Looking for the right shear modulus among crystals that contain cadmium

Here we have 16 crystals that contain cadmium, and we want the one whose shear modulus is 34.15 GPa, within 2.00 GPa. We'll compute shear modulus candidate by candidate with SevenNet-l3i5 in SevenNet.

Earlier calculations give us the formation energy for each candidate, listed here:

```json
[
  {"candidate": "YCd4AsO4 (P4/mmm)", "formation energy (eV/atom)": -1.264},
  {"candidate": "Cd3Ni4Si3 (Pm)", "formation energy (eV/atom)": -0.277},
  {"candidate": "Zn4CdGeO6 (Cm)", "formation energy (eV/atom)": -1.231},
  {"candidate": "MgZn2CdO4 (P1)", "formation energy (eV/atom)": -1.612},
  {"candidate": "HfTiCd2O6 (R3)", "formation energy (eV/atom)": -2.370},
  {"candidate": "MgZn2CdSe4 (P3m1)", "formation energy (eV/atom)": -0.805},
  {"candidate": "Mg7ZnCd2Te10 (Pm)", "formation energy (eV/atom)": -0.754},
  {"candidate": "BaNa2CdSb2 (Pmc2_1)", "formation energy (eV/atom)": -0.637},
  {"candidate": "MnCdS2 (P-3m1)", "formation energy (eV/atom)": -0.505},
  {"candidate": "ZnCdHg2Te4 (I-42m)", "formation energy (eV/atom)": -0.320},
  {"candidate": "CdPbSeS (P4/mmm)", "formation energy (eV/atom)": -0.464},
  {"candidate": "CdAg2Pb (Pmm2)", "formation energy (eV/atom)": 0.037},
  {"candidate": "CaZnCd2O4 (P3m1)", "formation energy (eV/atom)": -1.531},
  {"candidate": "ZnCdSn2O4 (P4/mmm)", "formation energy (eV/atom)": -0.903},
  {"candidate": "Mg3CdO4 (Pm-3m)", "formation energy (eV/atom)": -2.155},
  {"candidate": "Sr2CdSi2O7 (P-42_1m)", "formation energy (eV/atom)": -2.687}
]
```

Looking at earlier results for crystals that contain cadmium, we see that a higher formation energy usually comes with a lower shear modulus. That tells us where to look.

1. Our first calculation is for BaNa2CdSb2, and it gives 7.20 GPa.
2. This is too low. A crystal with a lower formation energy is next. This is MgZn2CdO4, with a formation energy of −1.612 eV/atom. It gives 33.57 GPa.

This one meets the target of 34.15 GPa within the tolerance, which makes it the crystal we were after.